We seek the pressure for which the calculated lattice parameter a of BaCaHf2O6 (I-42m) equals 5.6961 Å within 0.0030 Å. All runs use PBEsol in Quantum ESPRESSO. Only the settings 0, 1.5, 3 and 4.5 GPa can be computed.

Starting at 0 GPa, the calculation gives 5.7161 Å. The value so far is too high. Since pressure usually shortens the lattice parameters, the next setting is 3 GPa, which gives 5.6754 Å. A straight line through the last two runs reaches the target at about 1.5 GPa. The nearest available setting is 1.5 GPa, which gives 5.6954 Å. The target is reached within the tolerance after three runs, and the search ends here.